Among 13 sheets that contain tellurium, one with an interlayer binding energy of 0.239 J/m², within 0.006 J/m², is wanted. Calculations with PBE+D3(BJ) in VASP treat one candidate at a time.

For each candidate, the layer spacing is already known from previous calculations. The table below shows these values.

| candidate | form | layer spacing (Å) |
|---|---|---|
| Sb2TeSeS | parallel, Te over S | 10.467 |
| ScSbTe3 | parallel, Te over Sb | 10.231 |
| TiTeSe | parallel, Se over Te | 6.916 |
| InSbTeSe2 | turned 180°, Te over Se | 10.361 |
| HfTe2 | parallel, Te over Te | 7.370 |
| InBiTe2Se | turned 180°, Te over Se | 9.906 |
| Sc2Te2Se | parallel, Te over Sc | 9.860 |
| GaInTe2 | parallel, Te over Ga | 8.525 |
| BiSbTeSe2 | parallel, Se over Se | 10.729 |
| BiSbTe3 | parallel, Te over Te | 11.226 |
| VTe2 | turned 180°, Te over Te | 7.378 |
| GaInTeSe | turned 180°, Se over In | 8.420 |
| HfTeSe | parallel, Te over Hf | 6.561 |

Among sheets that contain tellurium, a larger layer spacing has in earlier results mostly gone together with a lower interlayer binding energy. The search draws on this tendency.

The first candidate is ScSbTe3. Its interlayer binding energy comes out as 0.389 J/m².

This is too high, so a crystal with a larger layer spacing comes next. It is BiSbTe3, with a layer spacing of 11.226 Å, and it gives 0.236 J/m².

The tolerance is satisfied. The search ends with this crystal.